For Bi2Te2Se (single layer), the share of Se replaced by S giving a band gap of 1.510 eV, within 0.008 eV, was sought. The runs used HSE06 in VASP 6.6.1. The crystal structures had been relaxed with PBE before these calculations. Runs were available for 0, 33.3, 66.7 and 100 %, and only for these.

The first run, at 33.3 %, gave 1.457 eV.

A second run was made at 100 %, because the value was too low and one run did not show the direction. This run gave 1.525 eV.

The target lay between the results at 33.3 % and 100 %, so 66.7 %, between them, was run next. It gave 1.486 eV.

For the target of 1.510 eV, the search stopped at the neighbouring settings 66.7 % and 100 %, whose results lay on opposite sides of it and outside the tolerance. Of these, 100 % came closer, with 1.525 eV. A straight-line estimate between the two gave about 87 %.

The following table records every run in the order it was made.

```
share replaced (%)  band gap (eV)
33.3                        1.457
100                         1.525
66.7                        1.486
```